Matching a target maximum gap near the Fermi level within tungsten-doped crystals

Which of 10 tungsten-doped crystals has a maximum gap near the Fermi level of 1.329 eV, within 0.100 eV? We calculate the maximum gap near the Fermi level one candidate at a time with HSE06 in the unnamed code.

The candidates and their distances to the site's neighbours, known from earlier calculations, appear in the table.

| candidate | crystal structure | defect | mean distance to neighbours (Å) |
|---|---|---|---|
| Cu2ZnSnS4 | I-42m | W-doped, cell of 40 atoms | 2.310 |
| HfSiO4 | I4_1/amd | W-doped, cell of 48 atoms | 1.866 |
| GaCuSe2 | I-42d | W-doped, cell of 40 atoms | 2.432 |
| Si2N2O | Cmc2_1 | W-doped, cell of 60 atoms | 1.939 |
| Cu2ZnSnSe4 | I-4 | W-doped, cell of 40 atoms | 2.436 |
| SiC | P6_3mc | W-doped, cell of 32 atoms | 2.022 |
| ScV2AgO7 | C2 | W-doped, cell of 33 atoms | 1.788 |
| Sr2TiO4 | I4/mmm | W-doped, cell of 63 atoms | 1.956 |
| ZrO2 | P2_1/c | W-doped, cell of 24 atoms | 2.106 |
| MgMoO4 | C2/m | W-doped, cell of 24 atoms | 1.770 |

Earlier results for tungsten-doped crystals show that those with a larger distance to the site's neighbours mostly have a smaller maximum gap near the Fermi level, and this guides the choice. First we calculate W-doped Cu2ZnSnSe4 and obtain 0.804 eV. We are below the target and move to a smaller distance to the site's neighbours: W-doped Cu2ZnSnS4, at 2.310 Å, yields 0.959 eV. A linear estimate from the last two results suggests a distance to the site's neighbours of roughly 2.009 Å. The closest remaining candidate is W-doped SiC, with 2.022 Å, whose calculation yielded 1.346 eV. This crystal meets the criterion, and the search closes.